## Screening crystals that contain cadmium by mean nearest-neighbour distance

The question is which of 14 crystals that contain cadmium comes within 0.020 Å of a mean nearest-neighbour distance of 1.934 Å. Calculations with PBEsol in GPAW 26.7.0 check one candidate at a time. The table gives the known mean atomic mass of each candidate.

| candidate | mean atomic mass (u) |
|---|---|
| CaCd2 (P6/mmm) | 88 |
| SrCdO2 (P4/mmm) | 58 |
| CdAs2 (I4_122) | 87 |
| CdTe (NiAs type) | 120 |
| CdHg2Te2Se (Imm2) | 141 |
| Mg2CdSn (F-43m) | 70 |
| Cd3Os4Si3 (C2/m) | 118 |
| Ti2ZnCdO6 (R3) | 37 |
| ZnCd3S4 (Cmmm) | 66 |
| MgZn2CdTe4 (Pm) | 97 |
| GaCd2Ni3 (P4/mmm) | 78 |
| CsCdBr3 (cubic perovskite) | 97 |
| Cd2PbS3 (Imm2) | 88 |
| ScAlCdTe2S2 (C2) | 72 |

For crystals that contain cadmium, earlier results link a higher mean atomic mass to a larger mean nearest-neighbour distance in most cases. The search uses this to pick candidates.

We start with CaCd2. Its mean nearest-neighbour distance comes out as 3.005 Å. Since the value is too high, we choose SrCdO2, whose mean atomic mass is lower at 58 u. Its result is 2.445 Å. The result exceeds the target. We move to a lower mean atomic mass and pick Ti2ZnCdO6 (37 u), which gives 1.927 Å. This is the crystal sought. The search takes three runs in all.